### Tuning the minimum direct gap of Cs2Tl2I3Cl3 (R3m) by biaxial strain in the (0001) plane

Exercise: at which biaxial strain in the (0001) plane does the minimum direct gap of Cs2Tl2I3Cl3 (R3m) reach 0.84 eV, within 0.01 eV? We answer this with PBEsol calculations in GPAW 26.7.0. Consider only -1, -0.5, 0, +0.5 and +1 %, since runs at any other setting are not possible here.

The first run, at 0 %, gives 0.94 eV. Since the value is too high and one run does not fix the direction, a second point is taken at +1 %. It gives 1.03 eV.

A straight line through the last two runs reaches the target at about -1.11 %. The nearest available setting is -1 %, which gives 0.84 eV. This lies within the tolerance, and the search ends.

The following table lists each run in turn, from first to last.

```
strain (%),minimum direct gap (eV)
0,0.94
1,1.03
-1,0.84
```